Among 9 crystals of three elements, I search for a density of 6.0 g/cm³ within 0.2 g/cm³, using PET-MAD-S 1.6 in UPET for one candidate after another. The mean atomic mass of each candidate is already known and is listed below.

| candidate | structure | mean atomic mass (u) |
|---|---|---|
| BaTiO3 | cubic perovskite | 46.6 |
| ZnHgSe2 | R-3m | 106.0 |
| CdPbSe2 | P3m1 | 119.4 |
| SiSnPb4 | P3m1 | 162.6 |
| Zr2InC | P6_3/mmc | 77.3 |
| AlRe2B2 | Cmmm | 84.2 |
| ScAlP2 | P-4m2 | 33.5 |
| Si7GeC8 | P3m1 | 22.8 |
| Mg2SeS | Pmn2_1 | 39.9 |

I chose candidates with this in mind: among crystals of three elements, earlier results show that the density is mostly higher where the mean atomic mass is higher.

Starting with Mg2SeS, I obtain a density of 2.7 g/cm³.

Since the value is below the target, I choose AlRe2B2, whose mean atomic mass is higher at 84.2 u. Its result is 13.3 g/cm³.

A straight line through the last two results puts the target at a mean atomic mass of about 53.7 u. Of the remaining candidates, BaTiO3 comes nearest (46.6 u), and it gives 6.1 g/cm³.

So this crystal is the one I was looking for, found after three runs.